The task is to find, among 12 crystals of three elements, a crystal whose formation energy is -0.825 eV/atom, to within 0.100 eV/atom. Each candidate is calculated in turn with SevenNet-0+D3(BJ) in SevenNet.

Earlier calculations already give the mean nearest-neighbour distance of each candidate, as listed in the table below.

```
candidate  structure  mean nearest-neighbour distance (Å)
YScO3           C2/m                                 2.09
PtSn2S6         C2/m                                 2.47
Mg2AsBr          R3m                                 2.55
ZrNCl           R-3m                                 2.35
Zn2SnO4        I-42d                                 1.98
ZrHf3O8        P-42m                                 2.06
KCuO          I4/mmm                                 2.12
ZnSn7O8           Cm                                 2.17
YBiTe3           R3m                                 3.04
SiGeO4          R-3m                                 1.65
MgZnO2          P3m1                                 1.98
LuNbO4         P-4m2                                 2.12
```

Earlier results for crystals of three elements show that those with a larger mean nearest-neighbour distance mostly have a higher formation energy, and this guides the choice of candidates.

The search starts with ZnSn7O8, which gives -1.356 eV/atom.

Below the target: a larger mean nearest-neighbour distance is needed, and ZrNCl, at 2.35 Å, gives -1.923 eV/atom.

Contrary to the rule of thumb, ZrNCl takes us further from the target. This shows that the mean nearest-neighbour distance is not the only thing that matters, and we go on. As the value falls short of the target, a crystal with a larger mean nearest-neighbour distance is chosen next. This is Mg2AsBr, at 2.55 Å, and the result is -0.810 eV/atom.

This matches the target within the tolerance, so this crystal is the one we were looking for.